The task is to pick out, among 10 films that contain silver, one with an ionisation energy of 5.896 eV, within 0.060 eV. Each candidate is calculated in turn with LAK in VASP. All values refer to crystal structures that were relaxed beforehand with PBEsol. For every candidate, the band gap is known from previous calculations, as the following table shows.

| candidate | crystal structure | film | band gap (eV) |
|---|---|---|---|
| AgBi2S3Cl(010) | P2_1/m | 4.0 Å | 1.907 |
| InAgO2(11-20) | R-3m | 4.9 Å | 0.958 |
| Ag2GeS3(100) | Cmc2_1 | 5.8 Å | 2.070 |
| AgO(001) | I4_1/a | 11.5 Å | 0.433 |
| AgPS3(010) | C2/m | 13.5 Å | 1.806 |
| RbHfAgTe3(001) | P2_1/m | 10.0 Å | 1.095 |
| AgP2(001) | P2_1/c | 14.2 Å | 0.381 |
| LiAg2BrCl2(11-20) | P3m1 | 3.8 Å | 3.159 |
| BaAgBi(11-20) | P6_3/mmc | 9.8 Å | 0.408 |
| InAgGe2O6(11-20) | R-3 | 10.4 Å | 1.731 |

For films that contain silver, previous calculations show that those with a larger band gap usually also have a higher ionisation energy, and the search makes use of this trend.

For LiAg2BrCl2(11-20), the first crystal tried, the result is 6.570 eV. Since the value is above the target, the search moves to a crystal with a smaller band gap, namely Ag2GeS3(100) (2.070 eV), which gives 5.898 eV. The result sits close enough to the target to settle the matter, and the search ends with this crystal after two runs.